**Finding the pressure at which Al2Ga2InSb5 (Imm2) reaches a given lattice parameter a**

In this exercise, the pressure is varied until the lattice parameter a of Al2Ga2InSb5 (Imm2) equals 4.44 Å within 0.01 Å. The values are calculated with MACE-MPA-0 using MACE 0.3.16. Calculations are available only at the following settings: 0, 2, 4 and 6 GPa.

Starting at 4 GPa, we obtain 4.34 Å. As the value found so far is too low and pressure usually shortens the lattice parameters, the search continues with 2 GPa. The result at this setting is 4.38 Å. A straight line through the last two runs reaches the target at about -1.0 GPa. The nearest available setting is 0 GPa, which gives 4.44 Å. The result is within the tolerance, so the target of 4.44 Å is met and no further runs are needed.

The table that follows records each of the preceding runs, listed in the order in which they were carried out.

| pressure (GPa) | a (Å) |
|---|---|
| 4 | 4.34 |
| 2 | 4.38 |
| 0 | 4.44 |